# Adjusting the strain along [100] under uniaxial stress to set the density of Hf2TiVN4 (P4mm)

We seek the strain along [100] under uniaxial stress at which Hf2TiVN4 (P4mm) has a density of 10.37 g/cm³, to within 0.01 g/cm³, and determine it with PBEsol calculations in VASP 6.6.1. We are restricted to the settings -3.6, -2.4, -1.2 and 0 %, since these are the only ones for which calculations can be run.

The search starts at 0 %, where the calculation gives 10.31 g/cm³. The value so far is too low. Since stretching a crystal usually lowers its density, the next setting lies on the side that corrects this, and it is -1.2 %. It gives 10.37 g/cm³. That is within the tolerance, and the search stops here.